From 13 films that contain zinc, a crystal with a band gap of 0.7 eV, within 0.1 eV, was sought. Each candidate was calculated individually with PBE in VASP 6.6.1.

The table below gives the mean nearest-neighbour distance for each candidate, as obtained in previous calculations.

```
candidate	crystal structure	film	mean nearest-neighbour distance (Å)
CaZn2As2(10-11)	P-3m1	12.9 Å	2.593
Ti2Zn(110)	I4/mmm	8.5 Å	2.719
MgZn3Te2S2(11-20)	P3m1	10.4 Å	2.450
Zn2Cu3(001)	Immm	13.3 Å	2.563
ZnCdHgSe3(11-20)	P3m1	8.6 Å	2.541
MgZnF4(010)	Cmmm	13.5 Å	1.995
Zn3CdHg2Se6(010)	Cm	6.3 Å	2.487
CaZn2Sb2(10-11)	P-3m1	3.5 Å	2.787
Mg2ZnPd(110)	Heusler	6.9 Å	2.748
ZnCu4(110)	I4/m	12.3 Å	2.527
Zn4CdSe5(100)	I-4m2	6.2 Å	2.465
Zn3HgS4(010)	Cm	3.9 Å	2.297
ZnAu(110)	CsCl type	9.0 Å	2.737
```

Earlier results for films that contain zinc showed that those with a larger mean nearest-neighbour distance mostly had a smaller band gap. This guided the choice of candidates.

The initial candidate, Zn4CdSe5(100), gave a band gap of 1.6 eV. As the last result was too high, the search moved to a larger mean nearest-neighbour distance and took CaZn2As2(10-11) (2.593 Å), giving 0.7 eV. This value agreed with the target of 0.7 eV within the tolerance, and the crystal was taken as the one sought.